**Matching the volume per atom to a target across crystals of three elements**

The goal is a volume per atom of 27.81 Å³, to within 0.50 Å³, among 9 crystals of three elements. Candidates are calculated one after another with HSEsol in VASP 6.6.1. Already available for every candidate is its mean atomic mass:

\begin{tabular}{lrr}
\hline
candidate & structure & mean atomic mass (u) \\
\hline
ZnGeAs2 & I-42d & 72 \\
ZnBeTe2 & Pmc2\_1 & 82 \\
CsNa2Sb & Heusler & 75 \\
GaCuS2 & I-42d & 49 \\
CsNa2P & Heusler & 52 \\
TiNiGe & half-Heusler & 60 \\
CsNa2Bi & Heusler & 97 \\
CsNa2As & Heusler & 63 \\
ZnSnAs2 & I-42d & 83 \\
\hline
\end{tabular}

Guide for the choice: in earlier results for crystals of three elements, the volume per atom was mostly larger where the mean atomic mass was higher.

The first candidate is CsNa2Sb, with a volume per atom of 31.71 Å³. The result is above the target. We move to a lower mean atomic mass and take CsNa2As (63 u), which gives 27.81 Å³. The crystal fits the target 27.81 Å³. The search is finished.